At what biaxial strain in its plane does the mean nearest-neighbour distance of CrWSn2S8 (single layer) reach 2.289 Å, within 0.001 Å? Calculations with PBEsol in GPAW 26.7.0 are used to answer this. The available runs are limited to the settings 0, +1.5, +3 and +4.5 %.

The initial run is made at 0 % and gives 2.278 Å. Given that stretching a crystal usually moves its atoms apart, a value that is too low points towards +1.5 %. The run at that setting gives 2.285 Å. The straight line through the two most recent results meets the target at about +2.4 %. The nearest possible setting is +3 %, and it gives 2.292 Å. No available setting meets the target. Settings +1.5 % and +3 % are adjacent and bracket 2.289 Å, yet both miss it by more than the tolerance. The nearer result, 2.292 Å, comes from +3 %, and a straight line between the two results crosses the target at roughly +2.4 %.